Which of these 15 crystals of space group R3m has a maximum zone-centre phonon frequency without LO shift of 564.44 cm⁻¹, within 20.00 cm⁻¹? Each candidate is calculated in turn, with optB88-vdW in CP2K. The table lists the volume per atom of each candidate. The values come from earlier calculations.

```
candidate  volume per atom (Å³)
ZnGeN2                   12.097
AlTlSeS                  22.954
NbSe2                    23.030
B2PN                      8.910
KNbO3                    13.250
ReSeS                    19.316
AlInAsP                  25.036
ReTeS                    21.600
InBSb2                   27.544
HgSnTeSe                 29.217
ZnCdSe2                  26.804
InSe                     30.850
TaS2                     19.743
Ga2TeSe2                 24.789
Al2SbAs                  26.831
```

The choice rests on earlier results for crystals of space group R3m. In these, the maximum zone-centre phonon frequency without LO shift mostly falls as the volume per atom rises.

Start with AlInAsP. Result: 363.38 cm⁻¹. The value falls short. The choice moves to a smaller volume per atom: ReSeS, at 19.316 Å³. It gives 351.76 cm⁻¹. ReSeS breaks the rule of thumb. Its result lies further from the target. Other factors besides the volume per atom matter. The search continues. Since the result is too low, the next candidate has a smaller volume per atom. This is KNbO3, with 13.250 Å³. Its result: 573.46 cm⁻¹. The result is within the tolerance. The search ends with this crystal.